For CaMg2Sb2 (P-3m1), the goal is a minimum direct gap of 1.51 eV within 0.02 eV, and WC calculations in FLEUR are used to find the biaxial strain in the (0001) plane that achieves it. Before these calculations, the structures had been relaxed with PBEsol. Only the settings -1.5, -1, -0.5 and 0 % were available for the calculations, and any answer must be drawn from them.

The first run, at 0 %, gives 1.39 eV.
With the first run at a limit of the range and its value too low, the search could move in one direction only. It turned next to -0.5 %, and the result was 1.50 eV.
That is close enough to the target of 1.51 eV, and the search is complete after two runs.